For Pd (fcc), which pressure gives a volume per atom of 14.339 Å³? A result within 0.060 Å³ counts. We find out with MEAM in LAMMPS 22 Jul 2025. The calculations can be done at 0, 5, 10 and 20 GPa. No other settings are available.

Our first setting is 10 GPa. It gives 14.061 Å³. The last value was too low. Since pressure lowers the volume per atom, the right move is toward 5 GPa. The result there is 14.359 Å³.

Good, that is within the tolerance. No more runs are needed. Between the runs, interpolation gives about 5.34 GPa for exactly 14.339 Å³.